Which of 16 crystals of space group P6/mmm has a volume per atom of 23.7 Å³, within 1.0 Å³? The volume per atom was calculated for one candidate at a time with PBE in VASP 6.6.1. The mean atomic mass is available for all candidates and is tabulated here.

| candidate | mean atomic mass (u) |
|---|---|
| Sr2Re | 120 |
| Sc2SbP3 | 51 |
| NiF | 39 |
| PtIr2 | 193 |
| LiS3 | 26 |
| ScIn3Rh | 98 |
| Tl2Te2S | 139 |
| InAs | 95 |
| Lu3Pb3As2 | 162 |
| Ti2C5 | 22 |
| TaW2 | 183 |
| GaAsSe2 | 76 |
| BAs2 | 54 |
| NbB2 | 38 |
| FeSi | 42 |
| ScAs4 | 69 |

The selection is guided by earlier results for crystals of space group P6/mmm: in these, a higher mean atomic mass mostly goes with a larger volume per atom.

The search begins with Sc2SbP3, which gives 19.9 Å³.

The next candidate is GaAsSe2, selected for its higher mean atomic mass of 76 u, since the previous value was too low. Its result is 21.8 Å³.

The last two results define a straight line. It reaches the target at a mean atomic mass of about 101 u. Among those left, ScIn3Rh is closest, at 98 u, and gives 27.8 Å³.

Linear estimate from the last two results: a mean atomic mass of about 83 u. The closest remaining candidate is InAs, at 95 u. It gives 23.2 Å³.

This crystal meets the target within the tolerance and is the one sought.